At which pressure does the mean nearest-neighbour distance of ZrRu3C (Pm-3m) reach 2.1863 Å, within 0.0007 Å? This is answered with PBEsol calculations in Quantum ESPRESSO 7.5. The accessible settings are limited to 0, 2, 4 and 6 GPa, and no intermediate values can be run.

Starting at 4 GPa, the result is 2.1810 Å.

Physically, pressure usually brings the atoms closer together. The value so far being too low, the next run uses 2 GPa and produces 2.1859 Å. This is within the tolerance of the target, and the search ends.